**Selecting from films that contain iron by net spin moment per atom**

I wanted to find which of 13 films that contain iron has a net spin moment per atom of 1.233 μB, within 0.070 μB, calculating the net spin moment per atom for one candidate at a time with PBEsol in the unnamed code. The table below gives the density of states near the Fermi level of each candidate, taken from earlier calculations.

| candidate | crystal structure | film | DOS within 0.2 eV of the Fermi level (states/eV per atom) |
|---|---|---|---|
| Fe4GeSn3(10-11) | – | 8 Å, Ge at the surface | 0.89 |
| Fe6Co5Ni(010) | Cmmm | 11.9 Å | 0.86 |
| Fe2Co3Ge(10-10) | P-3m1 | 6.9 Å | 0.70 |
| Mn3Fe3Sn2(0001) | – | 8 Å, Fe at the surface | 0.95 |
| Fe6GeSn(0001) | – | 8 Å, Ge at the surface | 0.77 |
| FeCoTe2(100) | Imm2 | 9.8 Å | 0.86 |
| RbFe2Bi2(101) | I4/mmm | 10.5 Å | 0.62 |
| FeCo5(11-20) | P-6m2 | 6.1 Å | 0.95 |
| Fe2Ni3PdB3(010) | – | 8 Å, Pd at the surface | 0.69 |
| AlGaFe3(10-11) | R-3m | 8.3 Å | 0.84 |
| Mn2Fe2Co(100) | C2/m | 5.7 Å | 1.37 |
| Fe4Sn3Pb(10-11) | – | 8 Å, Pb at the surface | 0.94 |
| Fe2Co3Ni(110) | Pmm2 | 6.0 Å | 1.11 |

For films that contain iron, earlier results show that a higher density of states near the Fermi level mostly goes with a larger net spin moment per atom, and I choose the next candidate on that basis.

1. I began with Fe6Co5Ni(010), whose net spin moment per atom I calculated as 2.150 μB.
2. Since the value exceeds the target, I took Fe2Ni3PdB3(010), whose density of states near the Fermi level is lower at 0.69 states/eV per atom. The result was 0.438 μB.
3. A straight line through the last two results puts the target at a density of states near the Fermi level of about 0.77 states/eV per atom. Of the remaining candidates, Fe6GeSn(0001) comes nearest (0.77 states/eV per atom), and it gave 1.686 μB.
4. By a linear estimate from the last two results, the target corresponds to a density of states near the Fermi level near 0.74 states/eV per atom. The closest candidate left is Fe2Co3Ge(10-10), at 0.70 states/eV per atom. It gave 1.561 μB.

None of the candidates met the target of 1.233 μB. From the search rule and the results of four runs, I expect the wanted crystal to have a density of states near the Fermi level between 0.69 states/eV per atom and 0.70 states/eV per atom. No untried candidate lies in that interval. My closest result is 1.561 μB, for Fe2Co3Ge(10-10).